Which of these 15 crystals that contain boron has an elastic constant C44 of 35.4 GPa, give or take 4.0 GPa? We work through them one by one with MACE-MPA-0 runs in MACE 0.3.16. The table below gives the formation energy of each candidate, taken from earlier calculations.

```
candidate  structure  formation energy (eV/atom)
InBPN           P3m1                      -0.100
AlB4PN4          R3m                      -0.685
Ga2BSbAs2      I-4m2                       0.020
B2PN             R3m                      -0.316
Co10B4TeC       I422                      -0.070
InB4Sb5          R3m                       0.347
GaB2P3          P3m1                      -0.188
AlBPN           P3m1                      -0.711
Ni6BAs2        P-62m                      -0.261
Sc3PbB         Pm-3m                      -0.480
AlAg2BS4         I-4                      -0.488
AlB2          P6/mmm                      -0.065
B5P4N            R3m                      -0.292
Mg3InB         Pm-3m                       0.169
TaMnB4           R3m                      -0.514
```

In earlier results for crystals that contain boron, those with a higher formation energy mostly showed a lower elastic constant C44. So we lean on the formation energy when choosing. The first run is Mg3InB, giving 10.8 GPa. Too low, so we chose Ga2BSbAs2, with a lower formation energy of 0.020 eV/atom. It gives 35.1 GPa. This is the crystal we were looking for, found after two runs.